Which of these 16 crystals of three elements has a mean nearest-neighbour distance of 2.34 Å, within 0.04 Å? We find out by calculating mean nearest-neighbour distance for one candidate after another with SevenNet-l3i5 in SevenNet. The table below gives the mean atomic mass for all candidates, known in advance.

| candidate | structure | mean atomic mass (u) |
|---|---|---|
| CaPbO2 | Pmma | 69.82 |
| WMo2O9 | Cmmm | 43.31 |
| Zn3SiO5 | P4/nmm | 33.80 |
| GaInP2 | I-42d | 61.62 |
| Zn4SiS6 | Cc | 43.81 |
| CoCu2Ag | R3m | 73.47 |
| Al3CuAg | P3m1 | 50.47 |
| LiGaSe2 | Ima2 | 58.65 |
| MnCu7Sb4 | Amm2 | 82.23 |
| YAlGe | Cmcm | 62.84 |
| CsCuO | I4/mmm | 70.82 |
| MgRh2Sn | Heusler | 87.21 |
| Pb4SeS3 | Cmmm | 125.49 |
| Al4Ga8C3 | C2 | 46.78 |
| AlAsO4 | P3_121 | 27.65 |
| GeCO4 | P4/nbm | 24.77 |

Earlier results for crystals of three elements show that those with a higher mean atomic mass mostly have a larger mean nearest-neighbour distance. We can use that to guide the choice. The first candidate is WMo2O9, which gives 1.93 Å. Too low. Next is CaPbO2, whose mean atomic mass is higher at 69.82 u, and it gives 2.32 Å. That's within the tolerance of the target, so we have found our crystal.